The aim was to find which of 11 crystals of space group P-43m had a shear modulus of 27.4 GPa, within 2.0 GPa. The shear modulus was calculated with MACE-MPA-0 in MACE, one candidate at a time.

The mean nearest-neighbour distance of each candidate was known from earlier calculations and is listed in the table below.

```
candidate    mean nearest-neighbour distance (Å)
Zr4CoIr3Sb4                                2.674
Y2Mg3P4                                    2.648
SiSn3C4                                    2.033
Nb2Cd3Bi4                                  2.828
Sn5C3                                      2.329
Nb2Cd3P4                                   2.526
Nb2Cd3Sb4                                  2.772
ZrTi3Pd4Sn4                                2.691
In7Au4Sn                                   2.901
Ga4SbAs3                                   2.524
Nb2Cd3As4                                  2.603
```

The choice of candidates followed earlier results for crystals of space group P-43m, in which a larger mean nearest-neighbour distance mostly came with a lower shear modulus. First, Nb2Cd3Bi4 was calculated, giving 8.1 GPa. The value lay below the target. Y2Mg3P4, with a smaller mean nearest-neighbour distance of 2.648 Å, was calculated next and gave 15.1 GPa. A straight line through the last two results put the target at a mean nearest-neighbour distance of about 2.332 Å. Of the remaining candidates, Sn5C3 (2.329 Å) came nearest and gave 31.3 GPa. The result exceeded the target, and Ga4SbAs3, whose mean nearest-neighbour distance was 2.524 Å, was chosen for its larger mean nearest-neighbour distance. It gave 27.7 GPa. With this result, the crystal that had been sought was found after four runs.